Runs with PBE in VASP are used to find the biaxial strain in the (001) plane at which MgH2 (Pbcn) reaches a strain normal to the plane of 1.12 %. A deviation of up to 0.10 % is accepted. Calculations are available only at -2, -1, +1 and +2 %.

The first run is at +1 %. It gives -0.53 %.
A result that is too low calls for a change of setting. The change is chosen because a crystal that is stretched in a plane usually gets thinner across it. -1 % is taken next. It yields 0.53 %.
The last two runs define a straight line. It meets the target at about -2.1 %. The next run is at -2 %, the nearest available setting, and gives 1.07 %.
The result matches the target of 1.12 % within the tolerance. No further run is needed.

The table below lists all runs described above, in the order in which they were made.

\begin{tabular}{lr}
\hline
strain (\%) & normal strain (\%) \\
\hline
1 & -0.53 \\
-1 & 0.53 \\
-2 & 1.07 \\
\hline
\end{tabular}